Target electron affinity for PbSe (rock salt): search over thickness of a film with (110) faces

At which thickness of a film with (110) faces does the electron affinity of PbSe (rock salt) reach 3.83 eV, within 0.03 eV? Calculations with PBE in PySCF 2.15.1 answer this. Crystal structures come from a prior relaxation with PBEsol. Only the settings 4.4, 8.7, 13.1 and 17.5 Å are available for runs.

The search starts at 17.5 Å with a result of 3.90 eV. The value from the first run, made at an end of the range, is too high. The settings left all lie on one side. The next run uses 13.1 Å and yields 3.82 eV. This is within the tolerance, so the search ends.